The aim is to find, among 10 films with (110) faces, a crystal whose electron affinity is 3.3 eV to within 0.1 eV. The electron affinity was computed with PBE0@PBE in GPAW, one candidate at a time. We did not relax the structures again. They had already been relaxed with PBE. From earlier calculations, the band gap of each candidate is known. We list these values here.

| candidate | crystal structure | film | band gap (eV) |
|---|---|---|---|
| GaP(110) | zinc blende | 9.7 Å | 2.3 |
| LaNO4(110) | I4_1/amd | 5.0 Å | 5.6 |
| HfSiO4(110) | I4_1/amd | 11.7 Å | 7.0 |
| LiPS3(110) | C2/m | 22.5 Å | 3.8 |
| ZnO(110) | zinc blende | 6.5 Å | 3.7 |
| AgGaS2(110) | I-42d | 4.1 Å | 4.3 |
| Al5Sb2As3(110) | – | 10 Å, Sb at the surface | 1.5 |
| LiZnP(110) | half-Heusler | 14.2 Å | 2.5 |
| BN(110) | zinc blende | 7.7 Å | 4.6 |
| HfGeTe4(110) | Cmc2_1 | 3.8 Å | 2.7 |

For films with (110) faces, earlier results indicate that the electron affinity is mostly smaller where the band gap is larger. The choice of candidates follows this trend.

The first candidate is ZnO(110), whose electron affinity comes out as 4.2 eV.

Since the result is too high, we moved to a larger band gap and calculated LaNO4(110) (5.6 eV), obtaining 2.2 eV.

From the last two results, a straight line suggests a band gap of about 4.6 eV. The nearest candidate still available is BN(110), with 4.6 eV, and its result is 3.3 eV.

This crystal therefore meets the requirement, and no further candidates need to be calculated.